Minimum direct gap across crystals that contain indium

The question is which of 9 crystals that contain indium has a minimum direct gap of 2.1 eV, within 0.1 eV. I calculated the minimum direct gap for one candidate at a time, with r2SCAN in VASP. The candidates and their known mean atomic mass:

```
candidate,structure,mean atomic mass (u)
GaIn3Te2Se2,F222,103
LiInSe2,R-3m,70
Y2AlInN4,P3m1,47
Sc2InN3,Immm,41
AlGa2InSb4,Pmm2,96
AlGa2In3N6,Cm,50
YSc4InN6,C2/m,39
Sc3Al2InN6,C2,32
AlIn4Sb5,R3m,110
```

The choice was guided by earlier results for crystals that contain indium. In those, a higher mean atomic mass mostly came with a smaller minimum direct gap.

The first candidate is AlGa2InSb4. Its minimum direct gap comes out as 0.5 eV. The value is too low. Next came Sc3Al2InN6, with a lower mean atomic mass of 32 u. That gives 2.2 eV. That settles it, after two runs in total.